## Matching a target formation energy among crystals of space group P2_1/c

Calculations with r2SCAN in VASP were made for one candidate after another, to find among 9 crystals of space group P2_1/c one with a formation energy of −1.65 eV/atom within 0.10 eV/atom.

Values of the volume per atom, taken from earlier calculations, were available for all candidates and are listed below.

```
candidate  volume per atom (Å³)
GaIr2Ge                   15.03
K2SnCl6                   28.28
HfGeO4                    10.82
HfSiO4                     9.90
HfSnO4                    12.30
RuSb4                     25.43
K2SnI6                    42.64
ZrHfO4                    12.64
InAgBr4                   29.45
```

Earlier results for crystals of space group P2_1/c had shown that those with a larger volume per atom mostly had a higher formation energy. This guided the choice of candidates.

ZrHfO4 was calculated first and gave −3.82 eV/atom. Since the value was below the target, the search moved to a larger volume per atom with K2SnCl6, at 28.28 Å³, which gave −1.71 eV/atom. With this result, the crystal that had been sought was found after two runs.